The question addressed was at what share of Se replaced by Te the lattice parameter a of PtSeS (single layer) would be 3.6457 Å, with a tolerance of 0.0070 Å. It was answered by a series of PBEsol calculations in VASP. The calculations were restricted to 0, 25, 50, 75 and 100 %, and no other settings were available.

At 50 %, the initial calculation yielded 3.6787 Å. Being too high, the result called for a second run, since one run alone did not indicate the direction. At 25 %, the value was 3.6448 Å. As this was within the tolerance, the search stopped at that point. Interpolation between the runs indicated that exactly 3.6457 Å would be reached at about 25.7 %.